### Screening films that contain fluorine by electron affinity

Using HSE06@PBE in GPAW 26.7.0, the electron affinity was calculated for one candidate at a time, to find which of 11 films that contain fluorine reaches 8.823 eV, within 0.200 eV. The geometries used here come from an earlier relaxation with PBEsol, not with the method that produced the tabulated values. For reference, here is the band gap of every candidate, taken from previous calculations.

| candidate | crystal structure | film | band gap (eV) |
|---|---|---|---|
| SrBrF(100) | P4/nmm | 6.3 Å | 4.92 |
| NaF(001) | rock salt | 6.9 Å | 7.68 |
| NaTlF2(11-20) | R-3m | 7.0 Å | 4.12 |
| PdF4(100) | I4_1md | 6.6 Å | 1.32 |
| SnF2(001) | P4_12_12 | 8.2 Å | 4.55 |
| CsBiBrF5(11-20) | – | 8 Å, Br at the surface | 3.12 |
| Mg2Zn3F10(001) | – | 8 Å, Mg at the surface | 6.63 |
| SrClF(11-20) | P6_3/mmc | 8.2 Å | 6.81 |
| LuF3(10-10) | P-3m1 | 9.9 Å | 9.52 |
| BaSrF4(110) | – | 8 Å, Ba at the surface | 7.20 |
| ZrSiN2F2(010) | – | 7 Å, F at the surface | 4.07 |

The choice is guided by earlier results for films that contain fluorine. In these, crystals with a larger band gap mostly have a smaller electron affinity.

The first candidate is SnF2(001), whose electron affinity comes out at 1.845 eV. Too low, so we looked for a smaller band gap. The choice is PdF4(100), whose band gap is 1.32 eV, and the result is 8.944 eV. That settles it. This crystal is the one looked for, after two runs in total.